## Al5As4P (Imm2): share of As replaced by Sb required for a target formation energy

The share of As replaced by Sb is sought at which Al5As4P (Imm2) has a formation energy of -0.30 eV/atom, within 0.01 eV/atom, using calculations with PBEsol in GPAW. Calculations are available only at 0, 25, 50, 75 and 100 %.

The search starts at 0 %, which gives -0.46 eV/atom. The value from the first run, made at an extreme setting, lies below the target. With the search thus confined to one side, 50 % follows and gives -0.31 eV/atom. This is close enough to the target, and two runs suffice.